## Target maximum gap near the Fermi level among ruthenium-doped crystals

Which of 9 ruthenium-doped crystals has a maximum gap near the Fermi level of 1.29 eV, within 0.04 eV? Maximum gap near the Fermi level is calculated for one candidate at a time with PBEsol in the unnamed code.

The change in volume per atom of each candidate is known from earlier calculations:

```
candidate,crystal structure,defect,change in volume (%)
Cu2ZnSnS4,I-4,"Ru-doped, cell of 32 atoms",-2.4
V2O5,Pmmn,"Ru-doped, cell of 28 atoms",-1.4
LaNbO4,I4_1/a,"Ru-doped, cell of 48 atoms",0.0
SnO2,P4_2/mnm,"Ru-doped, cell of 24 atoms",-1.6
Hf2CoCuGe2,R3m,"Ru-doped, cell of 24 atoms",2.1
GaN,zinc blende,"Ru-doped, cell of 32 atoms",1.0
MgMn4O6,P-1,"Ru-doped, cell of 33 atoms",-2.7
MgTiTa2O8,P2,"Ru-doped, cell of 24 atoms",-1.0
InP,zinc blende,"Ru-doped, cell of 32 atoms",-1.9
```

Earlier results for ruthenium-doped crystals show that those with a larger change in volume per atom mostly have a larger maximum gap near the Fermi level. This guides the choice of candidates.

The search starts with Ru-doped V2O5, which gives 0.82 eV.

Since the value is below the target, Ru-doped GaN is chosen for its larger change in volume per atom (1.0 %). Result: 1.29 eV.

Search complete: this crystal meets 1.29 eV.